Using PBE in VASP, I calculate the maximum gap near the Fermi level of 17 point defects in crystals that contain nitrogen one at a time until one gives 5.090 eV within 0.100 eV. Earlier calculations provide the distance to the site's neighbours for each candidate, as follows.

```json
[
  {"candidate": "Ge3N4", "crystal structure": "I-43d", "defect": "O-doped, cell of 28 atoms", "mean distance to neighbours (Å)": 1.955},
  {"candidate": "YSc2In2N5", "crystal structure": "R-3m", "defect": "Al-doped, cell of 30 atoms", "mean distance to neighbours (Å)": 2.196},
  {"candidate": "AlBN2", "crystal structure": "P3m1", "defect": "Pb-doped, cell of 36 atoms", "mean distance to neighbours (Å)": 2.140},
  {"candidate": "Sr3SbN", "crystal structure": "Pm-3m", "defect": "As-doped, cell of 35 atoms", "mean distance to neighbours (Å)": 3.649},
  {"candidate": "SiGeSnN4", "crystal structure": "Pm", "defect": "Sb-doped, cell of 28 atoms", "mean distance to neighbours (Å)": 2.051},
  {"candidate": "BN", "crystal structure": "wurtzite", "defect": "O-doped, cell of 36 atoms", "mean distance to neighbours (Å)": 1.678},
  {"candidate": "Hf2SN2", "crystal structure": "P6_3/mmc", "defect": "C-doped, cell of 30 atoms", "mean distance to neighbours (Å)": 2.168},
  {"candidate": "ScAl3N4", "crystal structure": "Pmm2", "defect": "Sn-doped, cell of 32 atoms", "mean distance to neighbours (Å)": 2.087},
  {"candidate": "Al2GaInN4", "crystal structure": "P3m1", "defect": "Y-doped, cell of 32 atoms", "mean distance to neighbours (Å)": 2.181},
  {"candidate": "Sc3InN4", "crystal structure": "C2/m", "defect": "Sn-doped, cell of 32 atoms", "mean distance to neighbours (Å)": 2.258},
  {"candidate": "YAlGa4N6", "crystal structure": "P3m1", "defect": "5.56% C", "mean distance to neighbours (Å)": 1.996},
  {"candidate": "LiZnN", "crystal structure": "half-Heusler", "defect": "Hg-doped, cell of 48 atoms", "mean distance to neighbours (Å)": 2.411},
  {"candidate": "GaN", "crystal structure": "wurtzite", "defect": "5.56% Zn", "mean distance to neighbours (Å)": 2.033},
  {"candidate": "ScAl2InN4", "crystal structure": "I-4", "defect": "Pb-doped, cell of 32 atoms", "mean distance to neighbours (Å)": 2.324},
  {"candidate": "MgSiN2", "crystal structure": "Pna2_1", "defect": "6.25% O", "mean distance to neighbours (Å)": 1.826},
  {"candidate": "ScGaN2", "crystal structure": "R-3m", "defect": "Mg-doped, cell of 28 atoms", "mean distance to neighbours (Å)": 2.225},
  {"candidate": "GaAl3N4", "crystal structure": "Pmc2_1", "defect": "Sc-doped, cell of 32 atoms", "mean distance to neighbours (Å)": 2.060}
]
```

My choice was guided by earlier results for point defects in crystals that contain nitrogen. In these, a larger distance to the site's neighbours mostly comes with a smaller maximum gap near the Fermi level.

My first calculation is for Y-doped Al2GaInN4 and gives 1.417 eV. Since the value is below the target, I choose MgSiN2 with 6.25% O, whose distance to the site's neighbours is smaller at 1.826 Å. Its result is 3.472 eV. That is too low, so I take a crystal with a smaller distance to the site's neighbours next: O-doped BN, with 1.678 Å. It gives 5.074 eV. With this result, the search is complete. This is the crystal I was after.